At which number of layers does the minimum direct gap of SnSe2 (CdI2 type) come to 1.55 eV, to within 0.01 eV? We answer this question with HSE06@PBE calculations in GPAW. All structures entered the calculations in the form obtained from an earlier relaxation with PBE+D3(BJ). Only the settings 1, 2, 3 and 5 layers may be used for runs. Intermediate values are not accessible.

We begin at 5 layers, which yields 1.44 eV. The first run was placed at one end of the range of settings, and its result came out too low. Only settings on one side are left to try, so the search moves to 3 layers, which gives 1.52 eV. We have moved the right way but have not yet gone far enough. A run at 2 layers gives 1.55 eV. This lies within the tolerance of the target, and the search ends here after three runs.